Here the aim is to adjust the pressure until the minimum optical phonon frequency of LaAlO3 (cubic perovskite) comes within 2.0 cm⁻¹ of 171.5 cm⁻¹. Each run is a calculation with r2SCAN+D4 in VASP 6.6.1. Only the settings 0, 3, 6, 9 and 12 GPa are available for the calculations.

At 0 GPa, the calculated value is 160.4 cm⁻¹. With the first run at an end of the range and its result too low, the remaining candidates lie on one side. 3 GPa is run next and gives 170.6 cm⁻¹. Since this value is close enough to the target of 171.5 cm⁻¹, the search is complete. It took two runs.